Among 11 crystals of three elements, we seek one with a bulk modulus of 169.32 GPa, allowing a deviation of 9.00 GPa. Each candidate is calculated separately with PET-OMat-S, using UPET 0.3.1. Earlier calculations supply the mean nearest-neighbour distance of the candidates, and the table below gathers these values.

| candidate | mean nearest-neighbour distance (Å) |
|---|---|
| Ta3MoC4 (Pm-3m) | 2.2258 |
| Hf3Ta5N8 (Pmm2) | 2.2175 |
| NbMoN2 (P-6) | 2.0664 |
| Co3Ni3Ru2 (P-4m2) | 2.5406 |
| Si5PbC6 (P31m) | 1.9220 |
| NbVSi2 (R-3m) | 2.4816 |
| HfTiAg (I4mm) | 2.8938 |
| CuAuPd2 (P3m1) | 2.6933 |
| CuAg2Sn (Pmn2_1) | 2.8554 |
| NbAl3Mo4 (P4/mmm) | 2.6537 |
| Fe3Co3Pd (R3) | 2.4834 |

The choice of candidates followed a trend seen in earlier results for crystals of three elements, where a larger mean nearest-neighbour distance mostly comes with a lower bulk modulus. The first candidate is HfTiAg, which gives 105.19 GPa. The result is too low. A crystal with a smaller mean nearest-neighbour distance is chosen next, namely NbAl3Mo4, with 2.6537 Å, and the calculation gives 162.68 GPa. This crystal is the one that was looked for, and the search stopped here.